**Finding the biaxial strain in the (0001) plane that gives Si7SnC8 (R3m) a target volume per atom**

Problem: find the biaxial strain in the (0001) plane for which the volume per atom of Si7SnC8 (R3m) is 11.775 Å³, within 0.030 Å³. Method: calculations with PBE, carried out in VASP. Calculations can only be carried out at the following settings: 0, +1, +2 and +3 %.

The first run, at 0 %, gives 11.186 Å³.

The value so far is too low. Since stretching a crystal usually gives it more volume, the next setting to try is +1 %, which gives 11.386 Å³.

A linear estimate based on the last two runs gives about +2.9 %. Running at the nearest setting, +3 %, yields 11.794 Å³.

The search is therefore complete after three runs, with the result within the tolerance.